### Finding the share of Mg replaced by Zn that gives MgGeO3 (C2/c) the wanted density

To find out at which share of Mg replaced by Zn the density of MgGeO3 (C2/c) equals 4.72 g/cm³ within 0.02 g/cm³, a series of PBE runs was made in VASP 6.6.1. We only have calculations at 0, 25, 50, 75 and 100 %, so those are the settings to choose from.

A first calculation at 25 % comes out at 4.54 g/cm³. The target is higher than that, but one point isn't enough to know which way to go. A run at 50 % gives 4.72 g/cm³. This is close enough to the target of 4.72 g/cm³, and the search ends after two runs.